At which biaxial strain in the (001) plane does the band gap of MgZnS2 (P-4m2) come to 2.463 eV, within 0.010 eV? This is determined by calculations with PBEsol in VASP 6.6.1. The available settings are limited to -0.75, 0, +0.75 and +1.5 %, and no runs are possible in between.

The initial calculation is made at +1.5 % and returns 2.433 eV. With +0.75 %, the next run gives 2.495 eV. This follows from the first run, which used the outermost setting and returned a value that was too low, so only one side of the range was left to search. No available setting meets the target. Settings +0.75 % and +1.5 % are adjacent and bracket 2.463 eV, yet both miss it by more than the tolerance. Closest result: +1.5 %, with 2.433 eV. A straight line between the two results crosses the target near +1.14 %.